# Searching among crystals that contain bromine for a target band gap

Which of the 14 crystals that contain bromine reaches a band gap of 5.31 eV, within 0.20 eV? The candidates are calculated in turn with PBE0, using the unnamed plane-wave code. The mean atomic mass is already known for each candidate and is listed below.

```
candidate,mean atomic mass (u)
MgBr2 (CdI2 type),61
LiBr (rock salt),43
BiTeBr (P3m1),139
CrBr2 (C2/m),71
KBr (rock salt),60
HgBr (I4/mmm),140
RbBr (rock salt),83
LaBr3 (P6_3/m),95
NaBr (rock salt),51
NH4Br (P-43m),16
BaBrF (P4/nmm),79
CsPbBr3 (cubic perovskite),116
CsHgBr3 (cubic perovskite),115
CsSnBr3 (cubic perovskite),98
```

For crystals that contain bromine, earlier results indicate that a higher mean atomic mass mostly goes with a smaller band gap, and the choice of candidates is guided by this.

1. Starting with KBr, the band gap is found to be 6.25 eV.
2. The result exceeds the target. The next candidate therefore has a higher mean atomic mass: BaBrF (79 u), which gives 6.78 eV.
3. The result for BaBrF moved away from the target, against the rule of thumb, so the mean atomic mass is not all that counts. The search continues. Since the value lies above the target, CsSnBr3 follows, with its higher mean atomic mass of 98 u. It yields 1.53 eV.
4. A linear estimate from the last two results suggests a mean atomic mass of about 84 u. The closest remaining candidate is RbBr, at 83 u, which yields 6.16 eV.
5. A straight line through the last two results puts the target at a mean atomic mass of about 86 u. Of the remaining candidates, LaBr3 comes nearest (95 u), and it gives 5.38 eV.

This crystal is therefore the one that was sought, and the search ends here.